# Search for the strain along [1-100] under uniaxial stress that sets the volume per atom of NaNbN2 (R-3m)

For NaNbN2 (R-3m), the strain along [1-100] under uniaxial stress is sought at which the volume per atom equals 12.02 Å³ to within 0.01 Å³. Each run uses optB88-vdW in SIESTA 5.4.2. Calculations are available only at -1, 0, +1 and +2 %.

The first run, at +2 %, gives 12.26 Å³.

The value so far is too high. Since stretching a crystal usually gives it more volume, the next setting is 0 %, which gives 12.10 Å³.

A straight line through the two latest runs meets the target at roughly -1.0 %. The next run is therefore at -1 %, the nearest available setting, giving 12.02 Å³.

The target value 12.02 Å³ is reached within the tolerance, which ends the search.